Finding the biaxial strain in the (001) plane that gives Zr2HfTiO8 (I-4) a prescribed density

Calculations with PBEsol in GPAW are used to determine the biaxial strain in the (001) plane at which the density of Zr2HfTiO8 (I-4) equals 6.609 g/cm³, within 0.020 g/cm³. The settings at which a calculation may be performed are restricted to 0, +1, +2 and +3 %.

The search is begun at 0 %, where 6.863 g/cm³ is found. The next setting is fixed by the observation that stretching a crystal usually lowers its density. As the present value is too high, the run is made at +1 %. It gives 6.765 g/cm³. If the last two points are joined by a straight line, the target is met at roughly +2.6 %. At +3 %, the nearest setting that can be used, the result is 6.576 g/cm³. The results at +1 % and +3 % bracket the target. A run is therefore made at +2 %, between the two, and 6.669 g/cm³ is found. The target 6.609 g/cm³ lies between the results for the neighbouring settings +2 % and +3 %, but neither result falls within the tolerance. The closest is obtained with +3 %, namely 6.576 g/cm³. A straight line between the two results reaches the target at about +2.6 %.